The question is which of 12 films that contain lead reaches an ionisation energy of 5.54 eV, within 0.03 eV. I compute the candidates one by one with HSEsol in VASP 6.6.1. The geometries used here had been relaxed with PBEsol in advance.

From earlier calculations, I already have the band gap for every candidate:

```
candidate           crystal structure                     film  band gap (eV)
SnPbSeS(11-20)                    R3m                    4.2 Å            1.9
Pb2SeS(110)                    P4/mmm                   12.0 Å            1.4
Li2MgPb(0001)                P6_3/mmc                    4.3 Å            0.7
Pb4TeSe3(100)                    C2/m                   21.4 Å            0.9
Pb2TeS(11-20)                    R-3m                    4.4 Å            2.1
SnPb2S3(100)                     Immm                    8.3 Å            1.5
SnPbTeSe(11-20)                   R3m                    8.8 Å            1.1
Pb3Te2Se(10-10)                 P-3m1                   15.5 Å            0.9
Pb5Te4Se(11-20)                  R-3m                    4.5 Å            1.6
Sr3Pb2S5(001)                       –  15 Å, Pb at the surface            1.9
PbSe(110)                   rock salt                    8.6 Å            1.6
Ca6Pb4S5F10(11-20)                  –  10 Å, Pb at the surface            3.1
```

I chose candidates with this in mind: among films that contain lead, earlier results show that the ionisation energy is mostly higher where the band gap is larger.

SnPb2S3(100) comes first, and its ionisation energy is 4.88 eV.

To bring the value up, I pick SnPbSeS(11-20), with a larger band gap (1.9 eV), and get 5.14 eV.

Too low, so next comes Pb2TeS(11-20) with a larger band gap of 2.1 eV, giving 5.27 eV.

That is too low, so I take a crystal with a larger band gap next: Ca6Pb4S5F10(11-20), with 3.1 eV. It gives 5.53 eV.

With this result, the search is complete. This is the crystal I was after.